The aim here is to find, among 11 crystals of three elements, one with an effective electron mass of 0.362 mₑ to within 0.020 mₑ. Each candidate gets its own PBE+D3(BJ) calculation in CP2K 2026.2, one after the other. From previous calculations we know the band gap for every candidate. Here they are:

| candidate | structure | band gap (eV) |
|---|---|---|
| Si5PbC6 | P31m | 2.185 |
| Cd2TeSe | P-4m2 | 0.475 |
| SnPbI4 | P2/m | 1.956 |
| NaLi7O4 | P-43m | 4.663 |
| Ga8Se7S | Cm | 0.802 |
| Sr4H7F | P-43m | 1.545 |
| Mg3SbAs | C2/m | 0.359 |
| CaMg2Bi2 | P-3m1 | 0.596 |
| La4Te3S3 | R3m | 0.836 |
| Al2SbAs | P3m1 | 0.334 |
| Zn2Sn3O8 | C2/m | 1.165 |

Previous calculations on crystals of three elements show a pattern: where the band gap is larger, the effective electron mass is mostly larger as well. This steers our choice.

We began with CaMg2Bi2, whose effective electron mass comes out at 0.042 mₑ. Since we fell short, the next candidate is Si5PbC6, whose band gap is larger at 2.185 eV. It comes out at 0.361 mₑ. That matches the target of 0.362 mₑ, so this crystal is our answer and the search is done.